Here the target is a maximum zone-centre phonon frequency without LO shift of 473 cm⁻¹ for MoS2 (R3m), within 1 cm⁻¹, and the quantity we vary is the biaxial strain in the (0001) plane. Calculations are done with MACE-MPA-0+D3(BJ) in MACE 0.3.16. Keep in mind that calculations are available only at 0, +0.75, +1.5 and +2.25 %, so the answer has to be one of these settings.

The first run, at 0 %, gives 488 cm⁻¹. Result of the first run, at an extreme setting: too high. Settings on one side are therefore excluded, and +0.75 % is run next. It gives 481 cm⁻¹. A straight line through the last two runs reaches the target at about +1.61 %. The nearest available setting is +1.5 %, which gives 474 cm⁻¹. This is within the tolerance, so the search stops here.